At which biaxial strain in the (001) plane does the density of Cd2SeS (P4/mmm) reach 6.505 g/cm³, within 0.010 g/cm³? PBEsol calculations in GPAW 26.7.0 are used to find out. Runs are available only at -1, 0, +1 and +2 %.

Run 1 at 0 %: 6.666 g/cm³.

The result so far is too high. Since stretching a crystal usually lowers its density, the next run uses +2 %, which gives 6.500 g/cm³.

The search is complete after two runs, since this value is within the tolerance.

Linear interpolation between the runs places the exact value of 6.505 g/cm³ at about +1.94 %.